# Selecting from crystals that contain indium by elastic constant C11

Calculations with PET-OMAD-S+D3(BJ) in UPET were run on 13 crystals that contain indium, one at a time, to find one whose elastic constant C11 reached 103.37 GPa within 10.00 GPa.

Values of formation energy from earlier calculations, one per candidate:

```
candidate            formation energy (eV/atom)
Sc5In3N8 (P3m1)                           -1.24
YSc2InN4 (P4mm)                           -1.55
AlGa2In3As6 (P-4m2)                       -0.20
Ga2InSb3 (P3m1)                           -0.02
Y2Al3In3N8 (R-3m)                         -0.88
Y2Al2In3N7 (R3m)                          -0.83
Ga4InSb5 (I-4m2)                          -0.04
Y3Sc2InN6 (P-3m1)                         -1.71
ScAl2InN4 (P-42m)                         -1.17
GaInAsN (P3m1)                            -0.04
YInN2 (R-3m)                              -1.00
Sc2GaIn2N5 (R3m)                          -0.89
AlGaInN3 (P3m1)                           -0.68
```

Earlier results for crystals that contain indium showed that those with a higher formation energy mostly had a lower elastic constant C11. This guided the choice of candidates. Run 1 was on Y2Al2In3N7. The elastic constant C11 came to 333.56 GPa. Too high, so a crystal with a higher formation energy was taken next: Ga2InSb3 (formation energy -0.02 eV/atom). It gave 84.41 GPa. Too low, so a crystal with a lower formation energy was taken next: Ga4InSb5 (formation energy -0.04 eV/atom). It gave 88.94 GPa. To bring the value up toward the target, a lower formation energy was tried: AlGa2In3As6, at -0.20 eV/atom, which gave 110.15 GPa. Its result lay within the tolerance, so this was the crystal looked for. The search ended after four runs.